Out of 12 crystals that contain indium, I wanted one whose transverse speed of sound came to 2.3 km/s within 0.1 km/s. I ran PET-OMat-S+D3(BJ) calculations in UPET, one candidate after another.

I started from the volume per atom values that earlier calculations had produced for the candidates:

```
candidate             volume per atom (Å³)
MgZnIn2Si2N6 (P1)                   11.994
Ga3InSb4 (P-43m)                    30.294
Al5InP6 (C222)                      21.023
Sr2AlIn3S8 (Pm)                     24.796
Sc6Ga2InN9 (P-31m)                  11.042
Ga2In2Sb3As (Cm)                    30.191
In6As5N (P31m)                      25.918
Y2Sc3In2N7 (R3m)                    12.530
AlGaIn2S6 (R3)                      19.666
ScAl2Ga2InN6 (Cm)                   12.182
SrAlInS4 (Ama2)                     24.068
In4CuAgAs2Te4 (C222)                30.512
```

Among crystals that contain indium, earlier results showed volume per atom and transverse speed of sound mostly moving in opposite directions: a larger volume per atom usually meant a lower transverse speed of sound. This guided the choice.

1. The first candidate was Ga2In2Sb3As, and its transverse speed of sound came out as 2.1 km/s.
2. That was too low, so I took a crystal with a smaller volume per atom next: In6As5N, with a volume per atom of 25.918 Å³. It gave 2.1 km/s.
3. Since the value was too low, I went for SrAlInS4, with a smaller volume per atom of 24.068 Å³. It came out at 2.5 km/s.
4. Joining the last two results with a straight line gave about 24.993 Å³ for the volume per atom needed. I picked Sr2AlIn3S8 (24.796 Å³), the nearest one left, and got 2.3 km/s.

With this crystal inside the tolerance, the search was complete after four runs.